Adjustment of share of S replaced by Se to obtain a prescribed density for Li2GeS3 (Cc)

The share of S replaced by Se at which the density of Li2GeS3 (Cc) equals 3.76 g/cm³ within 0.06 g/cm³ is sought. Calculations are carried out with PET-MAD-S 1.6 in UPET 0.3.1. The available settings are limited to 0, 33.3, 66.7, 83.3 and 100 %, and no runs are possible at other values.

The first run is made at 66.7 % and gives 3.41 g/cm³. With the value too low and the direction unknown, the next run is placed at 83.3 %, where 3.59 g/cm³ is found.

The last two runs are joined by a straight line, which meets the target at roughly 99 %. A run at 100 %, the nearest available setting, yields 3.76 g/cm³. This result is accepted as within the tolerance, and the search is concluded.

The runs described in this section are collected below in the sequence in which they were made.

```
share replaced (%)  density (g/cm³)
66.7                           3.41
83.3                           3.59
100                            3.76
```